The search is for a crystal among 9 crystals that contain sulfur whose bulk modulus is 60.43 GPa within 0.70 GPa. Calculations with Stillinger-Weber in LAMMPS are done for one candidate at a time.

Values of mean nearest-neighbour distance known from earlier calculations are listed below for each candidate:

```
candidate            mean nearest-neighbour distance (Å)
Zn4TeSe2S (P-42m)                                 2.4395
Cd6SeS5 (P31m)                                    2.5330
Zn5SeS4 (R3m)                                     2.3520
Cd2HgSeS2 (I-4m2)                                 2.5501
CdHgSeS (R3m)                                     2.5520
CdHg3Se2S2 (P3m1)                                 2.5563
Zn3CdTeSe2S (Pmm2)                                2.4562
Hg4Te3S (Pmm2)                                    2.6684
Zn2Hg2Te2SeS (P3m1)                               2.5127
```

Previous results on crystals that contain sulfur were used as a guide. For these, a larger mean nearest-neighbour distance has mostly been accompanied by a lower bulk modulus.

For Hg4Te3S, taken as the first candidate, 47.34 GPa is obtained.

This is too low, so a crystal with a smaller mean nearest-neighbour distance is taken next: CdHg3Se2S2, with a mean nearest-neighbour distance of 2.5563 Å. It gives 59.41 GPa.

From a straight line through the two most recent results, a mean nearest-neighbour distance of about 2.5468 Å is expected to meet the target. Cd2HgSeS2, with 2.5501 Å, is nearest among those left and yields 60.63 GPa.

With the target of 60.43 GPa matched within tolerance, the search ends at this crystal after three runs.